### Search for a given longitudinal speed of sound among crystals with the antifluorite structure

The aim is to identify, among 9 crystals with the antifluorite structure, a crystal whose longitudinal speed of sound is 4.85 km/s within 0.10 km/s. Calculations with PET-OMat-S in UPET are performed on one candidate at a time. Each candidate's mean atomic mass has been determined previously and is shown below.

| candidate | mean atomic mass (u) |
|---|---|
| Cd2Pt | 139.97 |
| Al2Cu | 39.17 |
| Co2P | 49.61 |
| In2Ni | 96.11 |
| Ca2Ge | 50.93 |
| Pd2Si | 80.31 |
| In2Pt | 141.57 |
| Ti2Ni | 51.48 |
| Ga2Au | 112.14 |

Among crystals with the antifluorite structure, previous calculations indicate that a higher mean atomic mass generally accompanies a lower longitudinal speed of sound. The search is directed accordingly. The search begins with In2Pt, for which the calculation gives 3.34 km/s. As the result is too low, In2Ni is chosen next, its mean atomic mass of 96.11 u being lower. It produces 3.80 km/s. The value lies below the target. The next candidate is therefore Ti2Ni, with a lower mean atomic mass of 51.48 u, and its calculation yields 5.02 km/s. This result is too high, so a crystal with a higher mean atomic mass is taken next: Pd2Si, whose mean atomic mass is 80.31 u. It gives 4.89 km/s. At 4.89 km/s, the value obtained for Pd2Si meets the target, and the search concludes after four runs.